### Tuning of the density of Sn2TeSe2S (P3m1) by biaxial strain in the (0001) plane

At which biaxial strain in the (0001) plane does the density of Sn2TeSe2S (P3m1) come to 5.92 g/cm³, within 0.01 g/cm³? This is answered by PBE+D3(BJ) calculations carried out in VASP 6.6.1. Results can be obtained at -1, 0, +1 and +2 % and at no intermediate or additional settings.

A first run is made at 0 %, giving 5.97 g/cm³. It is known that stretching a crystal usually lowers its density. With the current value too high, +1 % was therefore chosen next, and 5.92 g/cm³ was obtained. The target of 5.92 g/cm³ is thus met within the tolerance, and the search is concluded after two runs.